For LiAuTe (Fddd), the strain along [010] under uniaxial stress is sought at which the band gap equals 1.289 eV to within 0.020 eV. The calculations use PBE in GPAW. The runs are restricted to the settings -3, -1.5, 0, +1.5 and +3 %. Intermediate values cannot be computed.

Starting at +3 %, the result is 1.112 eV. Since the first run was made at an extreme setting and returned a value that was too low, the search can continue in one direction only. The next run used 0 % and gave 1.259 eV. Moving in the same direction, the next run is made at −1.5 %, since the last step fell short. The result is 1.343 eV. The settings −1.5 % and 0 % are adjacent, and the target, 1.289 eV, falls between their results. Neither lies within the tolerance, so the search ends without a match. The nearest result is that of 0 %, 1.259 eV. Linear interpolation places the target at about −0.5 %.